# Identifying a crystal with a specified degree of spin polarisation near the Fermi level among crystals of two elements

Calculations with rSCAN in VASP were used to find which of 12 crystals of two elements has a degree of spin polarisation near the Fermi level of 34.67 %, within 4.00 %. We calculated one candidate at a time. The crystal structures had been relaxed beforehand with a different method, r2SCAN. Each candidate is listed below with its known mean atomic mass.

\begin{tabular}{lr}
\hline
candidate & mean atomic mass (u) \\
\hline
VO2 (P4\_2/mnm) & 27.65 \\
Mn2C (I4/mcm) & 40.63 \\
V3Ge (P6\_3/mmc) & 56.36 \\
MnBi (NiAs type) & 131.96 \\
CrO2 (P4\_2/mnm) & 28.00 \\
VCu8 (I4/mmm) & 62.15 \\
MnSb (NiAs type) & 88.35 \\
CoRu (NiAs type) & 80.00 \\
CoCu (NiAs type) & 61.24 \\
MnP (NiAs type) & 42.96 \\
CoNi (NiAs type) & 58.81 \\
Fe2Ni (CdI2 type) & 56.79 \\
\hline
\end{tabular}

For crystals of two elements, earlier results indicate that the degree of spin polarisation near the Fermi level is mostly lower where the mean atomic mass is higher. The choice of candidates follows this trend.

For the first candidate, CoRu, the degree of spin polarisation near the Fermi level came out as 2.93 %. With the result below the target, we turned to V3Ge, whose mean atomic mass of 56.36 u is lower. It yielded 28.15 %. The last result fell short of the target. We therefore moved to a lower mean atomic mass and calculated MnP (42.96 u), obtaining 33.51 %. It is therefore the crystal that was looked for. The search required three runs.